### Matching a wanted formation energy within crystals that contain calcium

This search looks among 11 crystals that contain calcium for one whose formation energy is −0.7148 eV/atom within 0.1000 eV/atom, calculating candidates one by one with PW91 in SIESTA 5.4.2.

The candidates and their volumes per atom, known from earlier calculations, are listed below.

| candidate | structure | volume per atom (Å³) |
|---|---|---|
| SrCaZr2O6 | P4/mmm | 14.3 |
| Cs2CaHgF6 | Fm-3m | 19.5 |
| CaMg2Bi2 | P-3m1 | 30.9 |
| CaTi2PbSO5 | Amm2 | 15.1 |
| SrCaSn2O6 | P4/mmm | 13.9 |
| CaMg2Sb2 | P-3m1 | 29.1 |
| CaI2 | Pnnm | 42.0 |
| BaCaTi2O6 | P4/mmm | 12.4 |
| SrCaHf2O6 | P4/mmm | 14.0 |
| CaPt5 | P6/mmm | 18.6 |
| KCaI3 | P4/mbm | 44.7 |

Since earlier results for crystals that contain calcium show a larger volume per atom mostly accompanying a higher formation energy, the search among them relied on this tendency.

1. The first calculation, for CaTi2PbSO5, yields −2.5979 eV/atom.
2. The result is below the target, so CaMg2Sb2, with a larger volume per atom of 29.1 Å³, is calculated next and gives −0.7627 eV/atom.

This crystal therefore meets the target of −0.7148 eV/atom, which completes the search after two runs.